The question is: what biaxial strain in the (001) plane brings the density of AlInCu2S4 (I-4) to 4.135 g/cm³, to within 0.006 g/cm³? The calculations use PBE in VASP 6.6.1. Runs can be done at -2, -1, 0, +1 and +2 %, and at no other setting.

Starting at 0 %, the calculation gives 4.069 g/cm³. At this point the result is too low. It is known that stretching a crystal usually lowers its density. Applying this, the next setting is -1 %, and the run gives 4.101 g/cm³. The linear estimate from the last two runs is about -2.1 %. At -2 %, the nearest available setting, the result is 4.135 g/cm³. The value is close enough to the target of 4.135 g/cm³, so no further run is needed.